We want to find the pressure at which the lattice parameter c of CaZn2SbN (Pmmm) reaches 5.3301 Å, within 0.0040 Å. To answer this, we run calculations with PBEsol in GPAW. The calculations are possible at 0, 1.5, 3 and 4.5 GPa and at no other setting.

The search starts at 4.5 GPa, where the result is 5.2558 Å. The current value is too low, and pressure usually shortens the lattice parameters. The next setting is therefore 3 GPa. It returns 5.2779 Å. Drawing a straight line through the last two results, we place the target at about -0.5 GPa. At 0 GPa, the nearest setting we can use, the result is 5.3294 Å. Since the value is within the tolerance, the search ends.